### Search for a target band gap among crystals of two elements

The search looks among 12 crystals of two elements for one with a band gap of 1.1 eV, within 0.1 eV. Candidates are calculated one by one with PBE+D3 in Quantum ESPRESSO. All calculations use crystal structures relaxed previously with PBEsol.

Below, each candidate is listed with its known mean atomic mass.

```
candidate          mean atomic mass (u)
SiC (zinc blende)                  20.0
CaO (rock salt)                    28.0
CdS (zinc blende)                  72.2
Ge3N4 (P6_3/m)                     39.1
CaGe2 (CdI2 type)                  61.8
MgO (wurtzite)                     20.2
BN (wurtzite)                      12.4
GaP (rock salt)                    50.3
Al4C3 (R-3m)                       20.6
LaMg3 (Fm-3m)                      53.0
Ge3C (P3m1)                        57.5
BAs (wurtzite)                     42.9
```

Earlier data on crystals of two elements show that the band gap is mostly smaller where the mean atomic mass is higher. This holds for crystals of two elements and directs the search.

1. First, Al4C3 is calculated: 1.3 eV.
2. With the value too high, the next candidate is Ge3N4, with a higher mean atomic mass (39.1 u). It yields 2.2 eV.
3. The result for Ge3N4 moved away from the target, against the rule of thumb. So the mean atomic mass is not all that counts, and the search goes on. With the value too high, the next candidate is GaP, with a higher mean atomic mass (50.3 u). It yields 0.0 eV.
4. A straight line through the last two points suggests a mean atomic mass of about 44.7 u, so BAs, with 42.9 u, is next. It gives 1.1 eV.

The crystal matches the target of 1.1 eV. The search ends after four runs.